### Finding the strain along [0001] under uniaxial stress at which MgZnO2 (R-3m) reaches a target minimum optical phonon frequency

We look for the strain along [0001] under uniaxial stress at which MgZnO2 (R-3m) has a minimum optical phonon frequency of 168.64 cm⁻¹. A difference of 0.50 cm⁻¹ is allowed. The runs use PBEsol in VASP 6.6.1. We can only run the calculation at -2.25, -1.5, -0.75 and 0 %. No other settings are available.

The first setting is 0 %. It gives 164.66 cm⁻¹. The first run already sat at an end of the range and came out too low. So the search can only move in one direction. We try -0.75 % next. It gives 168.31 cm⁻¹. The value matches 168.64 cm⁻¹ within the tolerance, and no further run is needed.